Finding a crystal with a chosen effective electron mass among crystals of space group R3m

The question: which of 8 crystals of space group R3m has an effective electron mass of 1.38 mₑ, within 0.03 mₑ? The effective electron mass is calculated with MS2 in GPAW, one candidate at a time. Structure relaxation was done separately, with r2SCAN. Earlier calculations give the minimum direct gap of each candidate. The table lists these values.

| candidate | minimum direct gap (eV) |
|---|---|
| RbClO3 | 5.8 |
| NaGeNO | 0.8 |
| KClO3 | 5.6 |
| CsClO3 | 5.9 |
| NaCNO | 5.0 |
| CdPbTe2 | 1.5 |
| AlTlAsP | 0.5 |
| CdSnTe2 | 1.1 |

Earlier results on crystals of space group R3m help here. Where the minimum direct gap is larger, the effective electron mass is mostly larger. The next candidate is chosen on this basis. The search begins with RbClO3, which gives 1.16 mₑ. The last result is too low. So the next candidate has a larger minimum direct gap: CsClO3, at 5.9 eV. It gives 1.38 mₑ. This is the crystal we were looking for. Its result matches the target, 1.38 mₑ.